This part records a search among 13 crystals that contain titanium for a density of 5.013 g/cm³, within 0.200 g/cm³. Each candidate was calculated on its own with r2SCAN+D3(BJ)-ATM in the unnamed code. The table below gives the known mean atomic mass of every candidate.

| candidate | structure | mean atomic mass (u) |
|---|---|---|
| TiSi3O8 | I-42d | 21.68 |
| TiZnO3 | R-3 | 32.25 |
| Ba4Zr3TiO12 | Im-3m | 53.14 |
| TiO2 | P2_1/c | 26.62 |
| TiNb4CN4 | R3m | 48.75 |
| TiV2RuO8 | Imm2 | 31.57 |
| TiSnO4 | I4_1md | 38.43 |
| ZrTi3N4O2 | Amm2 | 32.29 |
| MgTi2O5 | Cmcm | 25.00 |
| MgTiPt2 | P4/mmm | 115.58 |
| ZrHfTiGeO8 | I-4 | 43.18 |
| TiTe | WC type | 87.73 |
| TiSnO4 | I-4m2 | 38.43 |

Earlier results show that, among crystals that contain titanium, a higher mean atomic mass mostly goes with a higher density. This guided which candidate I tried next. I started with ZrTi3N4O2, whose density came out as 3.595 g/cm³. The value lies below the target, so I went on to TiNb4CN4, whose mean atomic mass is higher (48.75 u). It gave 7.674 g/cm³. To bring the value down, I turned to a crystal with a lower mean atomic mass. That was TiSnO4 (I-4m2), at 38.43 u, which gave 5.085 g/cm³. The value is close enough to 5.013 g/cm³, so this crystal is the one I wanted, found after three runs.